Search over biaxial strain in the (100) plane for a target mean nearest-neighbour distance in CuAgS (P4/nmm)

This section determines the biaxial strain in the (100) plane required for CuAgS (P4/nmm) to reach a mean nearest-neighbour distance of 2.5013 Å within 0.0008 Å. All runs were performed in UPET 0.3.1 at the PET-MAD-S 1.6 level. Only the settings 0, +1.2, +2.4 and +3.6 % can be used for the runs.

Starting at 0 % gave 2.4855 Å. As the result is too low and stretching a crystal usually moves its atoms apart, the search was moved accordingly. With +1.2 %, 2.4889 Å was obtained. The step was too small. A run further along, at +2.4 %, resulted in 2.4948 Å. A linear estimate from the last two results places the target near +3.7 %. The closest available setting is +3.6 %, which gave 2.5017 Å. The required value of 2.5013 Å is reproduced within the tolerance. No further settings were tried.